We have 14 crystals that contain gallium and want one whose band gap is 3.99 eV, give or take 0.20 eV. The band gap is calculated with VASP at the SCAN level, one crystal at a time. Before these calculations, the crystal structures were relaxed with a different method, PBE.

We can make use of the mean atomic mass, which is known for every candidate and given in this table.

```
candidate	structure	mean atomic mass (u)
V3Ga	Pm-3n	55.64
Ga4Sb3N	Amm2	82.27
Ga2In3Sb2As3	R3m	95.22
GaPO4	P3_121	27.45
GaInAsP	Pmm2	72.61
Nb2GaC	P6_3/mmc	66.89
Sc2GaH9	P-3m1	14.06
Ga3InSb4	Pmm2	101.38
ScGaF6	R-3	28.58
Al2GaInN4	P-42m	36.82
Ga7InAs3P5	Cm	61.41
V4Ga2PN	P-6m2	48.52
Y2AlGaO6	R3	37.05
ScGa3O6	R3	35.01
```

A helpful pattern from earlier results on crystals that contain gallium is that a higher mean atomic mass usually comes with a smaller band gap. We follow it when choosing.

First, GaInAsP: the calculation gives 0.33 eV. We are below the target, so we go to ScGaF6, whose mean atomic mass is lower at 28.58 u. This gives 7.03 eV. Fitting a straight line to the last two results, we expect the target near a mean atomic mass of 48.56 u. We try V4Ga2PN, the nearest remaining candidate at 48.52 u, and get 0.00 eV. If we draw a straight line through the last two results, the target falls at a mean atomic mass of roughly 37.20 u. The closest remaining candidate is Y2AlGaO6 (37.05 u), which gives 3.97 eV. This is close enough, so this crystal is our answer after four runs.